Suppose we need a crystal with a density of 11.6 g/cm³, within 0.1 g/cm³, from a set of 14 crystals of space group R3m. Calculations with vdW-DF-cx in VASP are done for one candidate after another. The mean atomic mass of each candidate is already known and is listed below.

| candidate | mean atomic mass (u) |
|---|---|
| Zn5TeS4 | 58.27 |
| Hf2InC | 120.95 |
| GeSb2Se4 | 90.29 |
| MoTeS | 85.20 |
| NbO2 | 41.63 |
| NbTe2 | 116.04 |
| SnPbSeS | 109.24 |
| CdS | 72.23 |
| Zn2TeS | 72.60 |
| GeSb2Te3S | 104.43 |
| CdTe | 120.00 |
| GeSb2Te4 | 118.08 |
| AlBAs2 | 46.91 |
| NbSe2 | 83.62 |

The choice is guided by a trend seen in earlier results for crystals of space group R3m: a higher mean atomic mass mostly comes with a higher density.

The first candidate is SnPbSeS, and its density comes out as 6.9 g/cm³. That falls short, so a crystal with a higher mean atomic mass is next. For Hf2InC, with a mean atomic mass of 120.95 u, we find 11.6 g/cm³. That settles the search: this crystal is the one that was looked for.